How the volume per atom of CsPbIBr2 (Amm2) depends on strain along [100] under uniaxial stress: status of the search

The question for CsPbIBr2 (Amm2) is at which strain along [100] under uniaxial stress its volume per atom reaches 43.21 Å³, within 0.07 Å³. I am answering it with PBEsol calculations in VASP. I can only run calculations at the following settings: -1.5, 0, +1.5 and +3 %.

I started at 0 %, which gives 43.63 Å³.

The value so far was too high. Since stretching a crystal usually gives it more volume, I moved to -1.5 %, on the side this points to, and obtained 43.24 Å³.

With that, the target of 43.21 Å³ is met within the tolerance, after two runs in total.